# Surface energy of GaN (wurtzite) as a function of thickness of a film with (10-10) faces

At which thickness of a film with (10-10) faces does the surface energy of GaN (wurtzite) come to 1.497 J/m²? The answer is found by calculations with MACE-MPA-0 in MACE. A deviation of up to 0.001 J/m² is accepted. Only the settings 5.6, 8.4, 11.2 and 13.9 Å are available for runs.

The search starts at 8.4 Å. The result is 1.486 J/m². The value is too low. One run is not enough to know which way to go. A second run at 11.2 Å provides this. It gives 1.497 J/m². The target of 1.497 J/m² is reached within the tolerance. The search stops after two runs.